Sought: a crystal, out of 9 crystals of three elements, whose bulk modulus is within 3.00 GPa of 91.33 GPa. Method: PET-OMat-S+D3(BJ). Program: UPET 0.3.1. One candidate per run. The mean nearest-neighbour distance of each candidate, known from earlier calculations, is listed below.

```
candidate	structure	mean nearest-neighbour distance (Å)
Ga4In3P7	R3m	2.395
La2Se2S	P-6m2	2.887
BiSbTe3	R3m	3.063
NbBiCl8	C2/m	2.443
In3AsP2	Pmm2	2.569
TiPbI6	R3	2.811
LiInC	half-Heusler	2.321
Hf3Si3N8	R3	1.800
Cd2AsBr	R3m	2.645
```

For crystals of three elements, earlier results indicate that the bulk modulus is mostly lower when the mean nearest-neighbour distance is larger. This is used to select candidates. Hf3Si3N8 is taken first. Result: 154.22 GPa. Since the result exceeds the target, the search turns to LiInC, whose mean nearest-neighbour distance is larger, at 2.321 Å. Its result is 90.92 GPa. This is within the tolerance of the target, so this crystal is the one sought.